Task: set the strain along [0001] under uniaxial stress so that the density of W3Mo4 (R3m) is 14.268 g/cm³, within 0.006 g/cm³. Method: PBEsol. Program: VASP. Runs are possible only at -0.75, 0, +0.75 and +1.5 %.

The first run, at 0 %, gives 14.310 g/cm³.

The value is too high. We know that stretching a crystal usually lowers its density. So we move to +0.75 %. The result is 14.271 g/cm³.

This is within the tolerance. The search ends.